We want to find the pressure at which the density of HgPbSe2 (P-6m2) comes to 6.937 g/cm³, to within 0.030 g/cm³, and use optB88-vdW calculations in CP2K 2026.2 for this purpose. The calculations can only be run at the following settings: 0, 0.5, 1 and 2 GPa.

The first run, at 0 GPa, gives 6.636 g/cm³. As pressure raises the density, and the present value is too low, the search moves towards 0.5 GPa. With this setting we obtain 6.791 g/cm³.

The linear estimate from the last two runs is about 0.97 GPa. The nearest available setting is 1 GPa, and there the value is 6.925 g/cm³. This agrees with the target within the tolerance, which concludes the search.